At which share of P replaced by As does the transverse speed of sound of ZrP2S6 (P4_2/m) reach 2.032 km/s, within 0.020 km/s? Calculations with PBE in the unnamed code can answer this. Runs were possible at a fixed set of settings only. These were 25, 50, 75 and 100 %.

At 50 %, the calculation gives 1.870 km/s.

This falls short of the target. A single run cannot show the trend, so we test 25 %. It gives 2.028 km/s.

The target is reached, and the search ends after two runs.